Finding the biaxial strain in the (010) plane that gives SiGeP2O (P2_1) the band gap we want

At which biaxial strain in the (010) plane does SiGeP2O (P2_1) reach a band gap of 1.076 eV, within 0.007 eV? I worked this out with PBEsol calculations in VASP. For the setting itself, the options are limited to 0, +0.5, +1 and +1.5 %.

First I tried 0 % and got 0.988 eV.

Because the starting run was at the edge of the settings and fell short, the candidates narrowed to one side. Running +1 % gave 1.079 eV. That was close enough, so the search ended after two runs.